The task is to determine the biaxial strain in the (0001) plane at which the strain normal to the plane of NaNdS2 (R-3m) reaches −0.8 %, within 0.1 %. This is addressed by calculations with PET-OMat-S+D3(BJ) in UPET. Only the following settings can be evaluated: -1, -0.5, +0.5 and +1 %.

A first calculation at −0.5 % yields 0.4 %. The value so far is too high. Since a crystal that is stretched in a plane usually gets thinner across it, the next run uses +0.5 %, which gives −0.4 %.

The linear estimate based on the last two runs is approximately +1.00 %. The closest setting that can be used is +1 %, and it yields −0.8 %. The result agrees with the target of −0.8 % within the tolerance, so no further runs are needed.